At which biaxial strain in the (001) plane does the strain normal to the plane of Cu2AgSn (Pmn2_1) come to -0.66 %, within 0.09 %? We determine this with PBEsol in SIESTA 5.4.2. Calculations are possible at -1, -0.5, +0.5 and +1 % and at no intermediate or further settings.

We start at -1 % and obtain 1.12 %.

The current result is too high. It is known that a crystal that is stretched in a plane usually gets thinner across it. The search accordingly steps to -0.5 %, where the value becomes 0.52 %.

A straight line through the last two runs reaches the target at about +0.48 %. The nearest available setting is +0.5 %, and it gives -0.49 %.

The direction is right, but the step is too short. At +1 %, further along, the result is -0.93 %.

Neither +0.5 % nor +1 % gives a result within the tolerance, although the target of -0.66 % lies between them and no setting exists in between. The nearest result belongs to +0.5 %, with -0.49 %, and a straight line through both results meets the target at approximately +0.69 %.